Which biaxial strain in the (10-10) plane gives Ni3Sn2S2 (R-3m) an in-plane stress of 0.7 GPa, within 0.2 GPa? Calculations with PBEsol in VASP 6.6.1 will tell us. Our options for the calculation are -1, -0.5, +0.5 and +1 %. Any answer has to be one of these.

Starting with −0.5 %, the result is −0.8 GPa.

So far the result is too low. We know that more stretching needs more tensile stress. That points us to +1 %, which comes out at 1.5 GPa.

A linear estimate from the last two runs points to about +0.48 %. Taking the nearest available setting, +0.5 %, we get 0.8 GPa.

So we are within the tolerance of the target and can stop here.